At which share of O replaced by N does ZnO (wurtzite) attain a lattice parameter a of 3.227 Å within 0.001 Å? I address this question with PBEsol in VASP 6.6.1. For this question I was limited to 0, 5.56, 12.5 and 25 %.

The initial run at 12.5 % gives a value of 3.225 Å. This is too low, and a single run does not show which direction to take, so I run a second calculation at 25 %. It gives 3.197 Å. I reverse direction and go to 5.56 %, because the last step went the wrong way. It gives 3.231 Å. No setting met the target. The target of 3.227 Å lies between the results for 5.56 % and 12.5 %, which are neighbouring settings, but neither result is within the tolerance. The closest is 12.5 %, with 3.225 Å. A linear interpolation between the two suggests the target would be reached at about 10.2 %.